The search concerns TaS2 (single layer) and asks which biaxial strain in its plane brings its mean nearest-neighbour distance to 2.523 Å, within 0.002 Å. The answer is obtained from PBE calculations in SIESTA. Calculations are available only at 0, +1, +2 and +4 %.

A first calculation at +2 % yields 2.505 Å.

Because stretching a crystal usually moves its atoms apart, a value that is too low points to +4 % as the next setting. This run gives 2.524 Å. This lies within the tolerance, and no further runs are required.